## NbN (WC type): search over biaxial strain in the (10-10) plane for a target density

Aim of this series: the biaxial strain in the (10-10) plane giving NbN (WC type) a density of 7.990 g/cm³ within 0.010 g/cm³, found from runs with PET-OMat-S in UPET. Settings available for the runs: -2.4, -1.6, -0.8 and 0 %. Nothing in between could be run.

A first calculation at −2.4 % gave 8.264 g/cm³. So far the result was too high. It is known that stretching a crystal usually lowers its density. On that basis −1.6 % was chosen next. It gave 8.170 g/cm³. The last two results, joined by a straight line, put the target near −0.07 %. The next run was at 0 %, the closest available, and gave 7.989 g/cm³. This result was close enough to the target of 7.990 g/cm³, within the tolerance, and the search was finished.